At which biaxial strain in the (0001) plane does the density of Zr2Ti3N5 (R-3m) reach 6.285 g/cm³, within 0.007 g/cm³? Calculations with PET-MAD-S 1.6 in UPET answer this. Calculations can be done at -1, -0.5, 0, +0.5 and +1 % and at no other setting.

A first calculation at 0 % yields 6.215 g/cm³. It is known that stretching a crystal usually lowers its density. With the current value too low, the search continues at -1 %, which yields 6.287 g/cm³. This agrees with 6.285 g/cm³ to within the tolerance, and the search is complete.